# Finding the share of Se replaced by S that gives Se (P3_221) a chosen mean nearest-neighbour distance

Calculations with PBE+D3(BJ) in VASP 6.6.1 seek the share of Se replaced by S at which the mean nearest-neighbour distance of Se (P3_221) equals 2.2664 Å, within 0.0040 Å. The possible settings are 0, 33.3, 44.4, 77.8 and 100 %. Values between them were not calculated.

The first run is made at 77.8 %. The result is 2.1128 Å.

This lies below the target. To find the direction, a run at 100 % follows. It yields 2.0771 Å.

The direction was wrong. A run at 44.4 % follows on the other side. The result is 2.2587 Å.

The step went in the right direction but fell short. At 33.3 %, further along, the value is 2.2686 Å.

The result lies within the tolerance. No further runs were needed.

Exactly 2.2664 Å would lie at about 35.8 %, interpolated between the runs.